Target: minimum optical phonon frequency of LiNbO3 (R3c) at 152 cm⁻¹ ± 1 cm⁻¹. Variable: pressure. Method PBEsol, program VASP 6.6.1. Runs are available only at 0, 1.5, 3 and 6 GPa.

Initial setting 0 GPa, result 149 cm⁻¹. Result of the first run is below the target. That run already sat at the limit of the range, so the search can only move one way. 3 GPa gives 156 cm⁻¹. Estimate by straight line: 1.3 GPa. Next run at 1.5 GPa: 152 cm⁻¹. That meets the tolerance. No further runs needed.